Biaxial strain in the (0001) plane as a control of the density of states near the Fermi level in ZrAlNi (P-62m)

This section locates, by PBEsol calculations in GPAW 26.7.0, the biaxial strain in the (0001) plane for which the density of states near the Fermi level of ZrAlNi (P-62m) equals 0.625 states/eV per atom within 0.020 states/eV per atom. Calculations are available only at -4.5, -3, -1.5 and 0 %.

The calculation at -1.5 %, the starting point, gives 0.584 states/eV per atom. A single run leaves the direction open, and the value is below the target. We therefore calculate at -4.5 % as well and obtain 0.799 states/eV per atom. The target lies between the results at -4.5 % and -1.5 %, so the next run is at -3 %, which lies between them. It gives 0.678 states/eV per atom. Neither -3 % nor -1.5 % reaches 0.625 states/eV per atom within the tolerance, although the two neighbouring settings bracket it. A linear fit through both results gives about -2.2 %. The best available setting is -1.5 %, with 0.584 states/eV per atom.